Targeting a specified volume per atom in LaNi5 (P6/mmm) through control of share of Ni replaced by Co

Calculations with MACE-MPA-0, performed in MACE, are used to determine the share of Ni replaced by Co at which the volume per atom of LaNi5 (P6/mmm) equals 14.580 Å³ to within 0.003 Å³. Within this study, a crystal can be evaluated at 0, 20, 60, 80 and 100 % only.

At 60 %, the initial calculation yields 14.523 Å³.

The result lies below the target. To establish which way to proceed, the calculation is repeated at 100 %, with the result 14.589 Å³.

The target is bracketed by the runs at 60 % and 100 %. A run at 80 %, between these settings, returns 14.581 Å³.

With this result inside the tolerance, the search is complete after three runs.

An interpolation between runs places the exact value of 14.580 Å³ at approximately 79.7 %.